### Target shear modulus: a search through crystals that contain nitrogen

Among 11 crystals that contain nitrogen, one with a shear modulus of 81 GPa is sought. The tolerance is 3 GPa. Calculations use SevenNet-0 in SevenNet 0.13.0 and cover one candidate per run.

Earlier calculations give the formation energy for every candidate. The table lists them.

| candidate | formation energy (eV/atom) |
|---|---|
| GdYN2 (P4/mmm) | -1.6635 |
| ZrHfCN (P4/mmm) | -1.3928 |
| Al4InN5 (R3m) | -1.0591 |
| Ta6CN2 (P-31m) | -0.8068 |
| Ge2SnN4 (Cc) | 0.0850 |
| YSc2InN4 (C2/m) | -1.3481 |
| Sc2AlGaN4 (P4/mmm) | -1.2385 |
| Mn4N (Pm-3m) | -0.1459 |
| YSc2In2N5 (Immm) | -1.0369 |
| Hf2MoCN2 (P-3m1) | -1.0341 |
| Cd2Fe6CN (P4/mmm) | -0.0062 |

Guide for the search: earlier results for crystals that contain nitrogen. In these, the shear modulus is mostly lower where the formation energy is higher.

1. Ge2SnN4 is calculated first. It gives 60 GPa.
2. The last result is too low. A crystal with a lower formation energy is next. This is Mn4N, with a formation energy of -0.1459 eV/atom. It gives 61 GPa.
3. Too low. The next pick is Ta6CN2, whose formation energy is lower, at -0.8068 eV/atom. It gives 80 GPa.

The tolerance is met. This crystal is the result of the search.